A crystal with a substitution energy of 3.9 eV, within 0.2 eV, is sought among 11 indium-doped crystals. One candidate at a time is calculated with PBEsol in the unnamed code. For each candidate, the distance to the site's neighbours has been calculated before. These values are summarised in the table that follows.

| candidate | crystal structure | defect | mean distance to neighbours (Å) |
|---|---|---|---|
| NiSi2 | fluorite | In-doped, cell of 48 atoms | 2.623 |
| Ag | fcc | In-doped, cell of 27 atoms | 2.893 |
| FeCo | CsCl type | In-doped, cell of 32 atoms | 2.553 |
| Al | I4/mmm | In-doped, cell of 36 atoms | 2.921 |
| MgSiO3 | R-3 | In-doped, cell of 40 atoms | 2.096 |
| Ge2Sn3 | Cm | In-doped, cell of 30 atoms | 3.102 |
| Ta5Si3 | I4/mcm | In-doped, cell of 32 atoms | 2.842 |
| Zn2SiO4 | I-42d | In-doped, cell of 42 atoms | 2.124 |
| Zr3SiGe2N8 | Imm2 | In-doped, cell of 28 atoms | 2.245 |
| BaSn3S4 | Pm | In-doped, cell of 32 atoms | 2.615 |
| ZrN | rock salt | In-doped, cell of 32 atoms | 2.284 |

The choice of candidates is guided by earlier results for indium-doped crystals. In these, the substitution energy is mostly lower when the distance to the site's neighbours is larger.

The first calculation, for In-doped Ag, gives -0.2 eV. This result is too low, so the next candidate should have a smaller distance to the site's neighbours. It is In-doped ZrN, with a distance to the site's neighbours of 2.284 Å, and gives 5.3 eV. From a straight line through the last two results, the target lies at a distance to the site's neighbours of about 2.439 Å. The next candidate is In-doped FeCo, with 2.553 Å. Its result is 0.6 eV. By the search rule and the results so far, the wanted crystal should have a distance to the site's neighbours from 2.284 Å to 2.553 Å. Among the untried candidates, none has a distance to the site's neighbours in this range. The search therefore ends here. The closest result is 5.3 eV, obtained for In-doped ZrN.